## Finding a crystal with a given maximum zone-centre phonon frequency without LO shift among crystals of space group P3m1

The question is which of 9 crystals of space group P3m1 has a maximum zone-centre phonon frequency without LO shift of 335 cm⁻¹ within 10 cm⁻¹. To answer it, we calculate the maximum zone-centre phonon frequency without LO shift with MACE-MPA-0 in MACE 0.3.16, taking the candidates one by one. The table below gives the bulk modulus of every candidate, taken from earlier calculations.

```
candidate,bulk modulus (GPa)
TiNb4VN6,286
AlIn2P2N,82
MgZn2Se3,53
CoPdGe,131
Mg3Zn2HgO6,109
Hf2NbC2N,279
Al3SbAsP,72
AlGa4InAs6,61
CaZn2AsP,60
```

Earlier results for crystals of space group P3m1 show that those with a higher bulk modulus mostly have a higher maximum zone-centre phonon frequency without LO shift, and this guides our choice among the candidates.

Beginning with Hf2NbC2N, we find a maximum zone-centre phonon frequency without LO shift of 592 cm⁻¹. This is too high, so a crystal with a lower bulk modulus is chosen next: Mg3Zn2HgO6, with a bulk modulus of 109 GPa. It gives 555 cm⁻¹. Since the result is too high, MgZn2Se3 comes next. Its bulk modulus of 53 GPa is lower. The calculation gives 300 cm⁻¹. A linear estimate from the last two results places the target near a bulk modulus of 61 GPa. Among those left, AlGa4InAs6 comes closest with 61 GPa, and the calculation gives 335 cm⁻¹. That falls within the tolerance, so the search ends here with this crystal after four runs.